A worked example: pressure and the band gap of CsSrBr3 (P1)

Our question: at what pressure does the band gap of CsSrBr3 (P1) reach 4.56 eV, within 0.02 eV? We answer it with PBE+D3(BJ) calculations in Quantum ESPRESSO. The crystal structures were relaxed beforehand, with PBE. We can only run the calculation at a fixed set of settings. These are 0, 1, 2 and 4 GPa.

We begin with a run at 0 GPa. It returns 4.18 eV. The first run sat at the edge of the available settings. Its result was too low, so every remaining candidate lies on one side. We try 2 GPa and get 4.39 eV.

A linear estimate gives about 3.6 GPa. We pick 4 GPa, the closest available setting. The run gives 4.55 eV. The result lies within the tolerance. The search is over after three runs.